The goal: among 12 crystals that contain arsenic, find a volume per atom of 23.359 Å³. Within 0.600 Å³ is fine. The volume per atom comes from PBE, run in VASP 6.6.1, candidate by candidate. Here's the mean atomic mass of each candidate. That part is known already.

```json
[
  {"candidate": "V3As (Pm-3n)", "mean atomic mass (u)": 56.94},
  {"candidate": "Fe4NiB2As (I4/mcm)", "mean atomic mass (u)": 47.33},
  {"candidate": "In2B2SbAsN2 (R3m)", "mean atomic mass (u)": 59.49},
  {"candidate": "Al2GaAs2N (Imm2)", "mean atomic mass (u)": 47.92},
  {"candidate": "BaCaYAsO6 (F-43m)", "mean atomic mass (u)": 43.72},
  {"candidate": "Al2Ga4AsN5 (P3m1)", "mean atomic mass (u)": 39.82},
  {"candidate": "Al4In4BiAs7 (Imm2)", "mean atomic mass (u)": 81.29},
  {"candidate": "TaWMo2As4 (Pmm2)", "mean atomic mass (u)": 107.05},
  {"candidate": "La2Mn3Cu9As7 (Pm)", "mean atomic mass (u)": 73.29},
  {"candidate": "CsY2AsC (P4mm)", "mean atomic mass (u)": 79.53},
  {"candidate": "Al3Ga2SbAs4 (R3m)", "mean atomic mass (u)": 64.18},
  {"candidate": "Ga5InSb3As3 (Cm)", "mean atomic mass (u)": 87.79}
]
```

Earlier results on crystals that contain arsenic tell us something. Mean atomic masses and volumes per atom mostly rise together there. A higher mean atomic mass points to a larger volume per atom. That guides the search.

The first run is In2B2SbAsN2, and it gives 16.561 Å³.

The value is too low, so we move to a higher mean atomic mass. We take CsY2AsC (79.53 u) and get 35.259 Å³.

A linear estimate from the last two results says: mean atomic mass near 66.78 u. The nearest candidate left is Al3Ga2SbAs4, with 64.18 u. Result: 24.929 Å³.

Here is where the search stands after three runs. Going by the results and the rule that guided us, the crystal we want should have a mean atomic mass between 59.49 u and 64.18 u. No candidate left to try sits in that window. The closest result was for Al3Ga2SbAs4, with 24.929 Å³.